## Progress on finding the pressure that gives NbB2 (P6/mmm) the wanted volume per atom

At what pressure does the volume per atom of NbB2 (P6/mmm) come to 9.200 Å³, within 0.010 Å³? To answer this, we ran calculations with LAK in VASP at a sequence of settings. Our runs are restricted to 0, 2, 4, 6 and 8 GPa, which means any answer must come from among these points.

The search opened with a run at 4 GPa, which gave 9.280 Å³. The value obtained so far was too high, and since pressure lowers the volume per atom, the search moved to 6 GPa, which gave 9.220 Å³. That step was in the right direction but fell short, and going on to 8 GPa gave 9.162 Å³. The search ended without a setting that meets the tolerance. The target of 9.200 Å³ lies between the results for the neighbouring settings 6 GPa and 8 GPa, but neither comes close enough, and the nearer of the two is 6 GPa with 9.220 Å³. A straight line between the two results reaches the target at about 6.7 GPa.